A search by density among crystals of space group Pmmm that contain boron

The task: among 11 crystals of space group Pmmm that contain boron, find a crystal with a density of 7.672 g/cm³, within 0.100 g/cm³. UPET with PET-OMat-S calculates one candidate after another. For every candidate, we already know the mean atomic mass, listed here:

```
candidate  mean atomic mass (u)
Zr2NbMoB8                    38
HfAlB4                       41
NbMnB4                       32
Zr2HfMoB8                    45
ScAlB4                       19
Cr3AlB4                      28
VMnB4                        25
TiAlB4                       20
MnMoB4                       32
ZnGeB4                       30
ZrAlB4                       27
```

Earlier results for crystals of space group Pmmm that contain boron show that those with a higher mean atomic mass mostly have a higher density, and this guides the choice of the next candidate.

For ZnGeB4, the first candidate, the calculated density is 5.121 g/cm³. The result lies below the target. We therefore turn to Zr2HfMoB8, whose mean atomic mass of 45 u is higher, and obtain 7.684 g/cm³. With this result, the search has found the crystal it needs.